Search among crystals that contain tin for a crystal with a set elastic constant C44

The question addressed is which of 12 crystals that contain tin has an elastic constant C44 of 20.2 GPa, within 2.0 GPa. The elastic constant C44 is calculated one candidate at a time with SevenNet-0 in SevenNet.

Below, the candidates are listed together with their formation energy, known from earlier calculations.

```
candidate          formation energy (eV/atom)
SnPbSO2 (P4/mmm)                        -0.86
SnO2 (P3_221)                           -1.37
NaAg4Sn2 (R-3m)                         -0.09
Sn2PbTe2Se (P3m1)                       -0.40
CaSnSO2 (P4/mmm)                        -1.56
VCr2Sn (Heusler)                         0.10
HfCd2SnO6 (R3)                          -2.01
CuAu5Sn6 (P-3m1)                        -0.17
SnO2 (fluorite)                         -1.45
GaInSn2O6 (R3)                          -1.49
Sn2SeS (R-3m)                           -0.42
Al2SnPbO6 (R3)                          -2.09
```

Earlier results for crystals that contain tin show that those with a higher formation energy mostly have a lower elastic constant C44. This trend is used to guide the choice of candidates.

A first calculation was made for Al2SnPbO6, giving 50.0 GPa. Since the result was too high, SnO2 (P3_221) was chosen next for its higher formation energy of -1.37 eV/atom. A value of 8.7 GPa was obtained. From a straight line through the last two points, the target is expected at a formation energy of about -1.57 eV/atom. The run was made for CaSnSO2, whose formation energy of -1.56 eV/atom is closest, giving 33.0 GPa. A straight line through the last two results puts the target at a formation energy of about -1.46 eV/atom. Of the remaining candidates, SnO2 (fluorite) comes nearest (-1.45 eV/atom), and it gave 20.7 GPa. Since this crystal meets the target, it is taken as the result of the search, which required four runs.